Which of 16 crystals with the antifluorite structure has a minimum optical phonon frequency of 158.18 cm⁻¹, within 6.00 cm⁻¹? Calculations with PET-OMat-S in UPET 0.3.1, one candidate at a time, can find out.

Previous calculations supply the bulk modulus for all of the candidates, collected here.

| candidate | bulk modulus (GPa) |
|---|---|
| Zn2Pt | 96 |
| Ti2Ni | 116 |
| Al2Cu | 95 |
| Al2Ru | 128 |
| Ru2P | 232 |
| Ga2Pt | 93 |
| Al2Pt | 132 |
| In2Cu | 55 |
| Hg2Pt | 83 |
| Co2P | 220 |
| In2Ir | 101 |
| Pd2Si | 157 |
| Cu2C | 180 |
| Mg2Pb | 32 |
| Fe2Ni | 121 |
| Mg2Ge | 51 |

Previous results offer a hint for crystals with the antifluorite structure: where the bulk modulus is higher, the minimum optical phonon frequency is mostly higher too.

To begin, Ga2Pt is calculated. Its minimum optical phonon frequency is 148.81 cm⁻¹. To bring the value up, a crystal with a higher bulk modulus is chosen: Zn2Pt, at 96 GPa. It gives 155.69 cm⁻¹. That matches the target of 158.18 cm⁻¹, so this crystal is the one sought.